Adjusting the strain along [0001] under uniaxial stress to set the transverse strain of MnCo (WC type)

In this section, the strain along [0001] under uniaxial stress was sought at which the transverse strain of MnCo (WC type) reached -0.6 % to within 0.1 %. The runs were made with LDA in Quantum ESPRESSO. Only the settings -3, -1.5, +1.5 and +3 % were open to calculation.

The value obtained in the first run, at +1.5 %, was -0.3 %. The current result was too high. As a crystal that is stretched in one direction usually shrinks across it, the setting was moved to +3 %, where the value came out at -0.6 %. This lay within the tolerance of the target, and the search ended there after two runs.